This section looks for a minimum direct gap of 6.8 eV among 11 crystals that contain aluminium, with a tolerance of 0.2 eV. Calculations use LC-ωPBE in VASP and are done one by one. Before these calculations, all structures had been relaxed with r2SCAN.

The mean atomic mass of each candidate is already known. It is listed below.

| candidate | structure | mean atomic mass (u) |
|---|---|---|
| LiAl3As2Se2 | P-4m2 | 49 |
| LiAlC | half-Heusler | 15 |
| Al3CuAs2Se2 | P-4m2 | 57 |
| Al3AuAs2Se2 | P-4m2 | 73 |
| AlBN2 | Pmn2_1 | 16 |
| MgAl2Se4 | I-42m | 56 |
| AlBN2 | Pmc2_1 | 16 |
| Al2SbP | R3m | 52 |
| GaAlN2 | Pmn2_1 | 31 |
| AlN | rock salt | 20 |
| GaAlN2 | Pmc2_1 | 31 |

Among crystals that contain aluminium, earlier results link a higher mean atomic mass to a smaller minimum direct gap in most cases. We use this to choose.

1. A first calculation on AlBN2 (Pmc2_1) gives 11.7 eV.
2. The value is above the target, so we pick a higher mean atomic mass. MgAl2Se4 has 56 u and gives 7.9 eV.
3. A linear estimate from the last two results gives a mean atomic mass of about 68 u. The closest remaining candidate is Al3AuAs2Se2 (73 u), which gives 6.3 eV.
4. Too low. Next is Al3CuAs2Se2, whose mean atomic mass is lower at 57 u. The result is 6.7 eV.

This meets the target of 6.8 eV. The search ends here.